We look for a crystal with a minimum direct gap of 0.70 eV within 0.05 eV among 10 crystals that contain phosphorus. Each candidate gets its own vdW-DF-cx calculation in SIESTA. The structures come from a prior relaxation with PBE+D3(BJ).

Each candidate comes with a known mean atomic mass, listed below.

```
candidate  structure  mean atomic mass (u)
AlGa7P8        P-6m2                  47.7
ZrPtP2Cl2         Pm                  69.9
InB3PN3         Pmm2                  27.5
AlB3P4          Imm2                  22.9
NiPS3           C2/m                  37.2
ScB7P8         P-6m2                  23.0
AlB3PN3         Pmm2                  16.6
GaB3PN3         Pmm2                  21.9
Al3B3P2N4       Amm2                  19.3
LuAgPF           R3m                  83.2
```

For crystals that contain phosphorus, earlier results link a higher mean atomic mass mostly to a smaller minimum direct gap. We pick candidates with this in mind.

A first calculation for ScB7P8 yields 0.20 eV.

That is too low, so we take a crystal with a lower mean atomic mass: AlB3PN3, with 16.6 u. It gives 1.55 eV.

A straight line through the last two results places the target at a mean atomic mass of about 20.6 u. Among the remaining candidates, GaB3PN3 comes nearest, with 21.9 u, and gives 1.60 eV.

Contrary to the rule, GaB3PN3 lands further from the target, so other factors besides the mean atomic mass matter. We continue. We need a higher mean atomic mass and take AlB3P4, with 22.9 u. It returns 0.67 eV.

That matches the target 0.70 eV within the tolerance, and the search stops at this crystal after four runs.